Calculations with PBE+D3(BJ) in GPAW 26.7.0 are used to find the strain along [1-100] under uniaxial stress at which SnS2 (CdI2 type) has a maximum zone-centre phonon frequency without LO shift of 331.24 cm⁻¹, within 0.40 cm⁻¹. Calculations can be performed at -1, 0, +1 and +2 % only.

The search starts at 0 %, where the result is 334.10 cm⁻¹. The value is above the target, and the direction is not yet known. A second run is made at +2 %, giving 328.46 cm⁻¹. Drawing a straight line through the last two results puts the target near +1.0 %. The next run uses +1 % and gives 331.25 cm⁻¹. This is within the tolerance of the target, and the search ends after three runs.